The aim here is to find the biaxial strain in the (001) plane at which the mean nearest-neighbour distance of Be2Si (antifluorite) reaches 2.2508 Å, within 0.0006 Å. This is done with calculations using LDA in SIESTA. No settings other than -1, -0.5, 0, +0.5 and +1 % can be used in the calculations.

The first run, at 0 %, gives 2.2540 Å. The current result is too high. From physics it is known that stretching a crystal usually moves its atoms apart. Following this, the next run used −0.5 % and gave 2.2511 Å. With this value inside the tolerance, the search is finished.